The question here is what biaxial strain in the (0001) plane brings the effective electron mass of Si5SnC6 (P3m1) to 0.955 mₑ, within 0.020 mₑ. Runs with GFN1-xTB in tblite are used to find it. The crystal structures had been relaxed with PBE before these calculations were made. Within this data set, results can only be looked up at -4.5, -3, -1.5 and 0 %.

The first setting tried is 0 %, and the result is 0.767 mₑ. The first run used a setting at one end of the available range, and its value came out too low. Only settings on one side of it remain, so the next run uses -3 %. It gives 0.962 mₑ. The result is within the tolerance, so the search stops here.